# Tuning the lattice parameter a of Al6GaN7 (R3m) through the pressure

For Al6GaN7 (R3m), the aim is a lattice parameter a of 3.088 Å, within 0.004 Å, and the quantity to be varied is the pressure. The calculations were carried out at the PBE+D3 level in CP2K. Calculations are, however, available only at 0, 5, 10 and 20 GPa, so the answer must be drawn from these settings alone.

At 10 GPa, the calculation yields 3.064 Å.

Because pressure usually shortens the lattice parameters, a value that is too low indicates which side of the range to explore. The next run, at 5 GPa, yields 3.087 Å.

The target of 3.088 Å is thereby met to within the tolerance, and the search stops here.